The task: find, among 13 crystals that contain silver, a crystal whose effective electron mass comes within 0.030 mₑ of 1.995 mₑ. GPAW computes one candidate after the other with PBEsol. From earlier calculations, the band gap of each candidate is known. The values are as follows.

```
candidate     structure  band gap (eV)
Mg2InAgSe4        I-42m          1.097
AlGaAg2Te4          I-4          0.655
Rb2Ti2Ag2PN3       Fmm2          0.450
Ag4Cl3F          P4/mmm          0.454
GaAg2BTe2Se2         C2          0.763
KY2AgO4            C2/m          2.022
AgSbO2             C2/m          1.644
KAgF2             P-3m1          1.625
Ca2GaAgTe4        I-42m          1.191
Ag3PO3              R3c          1.237
Ag2SiTe3         Cmc2_1          0.451
Cs4NaTa2AgS8       F222          2.411
MgCuAgSiSe4         I-4          0.650
```

In earlier results for crystals that contain silver, candidates whose band gap is larger mostly have an effective electron mass that is larger. This guides which one the search tries.

The first candidate is Mg2InAgSe4, and its effective electron mass comes out at 0.123 mₑ. The result falls short. The next candidate, Cs4NaTa2AgS8, has a larger band gap of 2.411 eV and yields 1.983 mₑ. This crystal fits the target, and the search finishes after two runs.